A worked example: the volume per atom of Zr5HfN6 (P2/m) as a function of the biaxial strain in the (001) plane

Suppose we need the volume per atom of Zr5HfN6 (P2/m) to be 11.565 Å³, to within 0.020 Å³. At which biaxial strain in the (001) plane does that happen? Calculations with PBEsol in the unnamed code can tell us. In this tutorial, the only settings we can run are -1.2, 0, +1.2 and +2.4 %.

The first calculation, at 0 %, gives 11.729 Å³.

So far the value is too high. Since stretching a crystal usually gives it more volume, the next setting should lie on the side this points to, so we try -1.2 %. It gives 11.561 Å³.

Here the result matches the target of 11.565 Å³ within the tolerance, and the search ends.